Search of crystals of space group P4/nmm for a wanted density

It was to be found which of 8 crystals of space group P4/nmm reaches a density of 5.118 g/cm³, within 0.500 g/cm³. For this, the candidates were calculated one at a time with PBE, using the unnamed plane-wave code. Known values of the mean atomic mass for all candidates are listed below.

| candidate | mean atomic mass (u) |
|---|---|
| SnH | 60 |
| RuW2 | 156 |
| ZnBrF | 55 |
| CO2 | 15 |
| Ag3BiAs | 122 |
| Te | 128 |
| BaMgPF | 53 |
| Ta5N | 153 |

Earlier results for crystals of space group P4/nmm show that those with a higher mean atomic mass mostly have a higher density, and this was used to guide the choice of candidates. The search was started with SnH, which gave 6.028 g/cm³. The result exceeded the target, and BaMgPF, whose mean atomic mass was 53 u, was chosen for its lower mean atomic mass. It gave 3.908 g/cm³. To bring the result up, ZnBrF was taken next, as its mean atomic mass of 55 u is higher. It gave 4.943 g/cm³. The tolerance is met, so this is the crystal that was being looked for.